**Finding the pressure at which MnGaPd2 (Heusler) reaches a target volume per atom**

The target for MnGaPd2 (Heusler) is a volume per atom of 13.7 Å³, within 0.1 Å³. The setting to find is the pressure, and PBEsol calculations in VASP 6.6.1 are used for it. Keep in mind that runs are restricted to 0, 5, 10 and 20 GPa.

The first run, at 20 GPa, gives 12.9 Å³. So far the result is too low. We know that pressure lowers the volume per atom. That points to 10 GPa, which gives 13.5 Å³. A linear estimate from the last two points puts the target near 6.7 GPa. We run the closest available setting, 5 GPa, and get 13.8 Å³. Close enough to the target of 13.7 Å³. The search ends after three runs.